Transverse strain of WMo2S6 (Cm) as a function of strain along [010] under uniaxial stress

The question is this. At what strain along [010] under uniaxial stress does the transverse strain of WMo2S6 (Cm) reach -0.161 %, within 0.030 %? We answer it with GFN1-xTB calculations in tblite. Runs are only possible at -1.5, -0.75, +0.75 and +1.5 %.

At +1.5 %, the starting point, the value is -0.284 %.

The current value is too low. It is known that a crystal that is stretched in one direction usually shrinks across it. This points towards +0.75 %, which gives -0.142 %. That lies within the tolerance. The search is complete after two runs.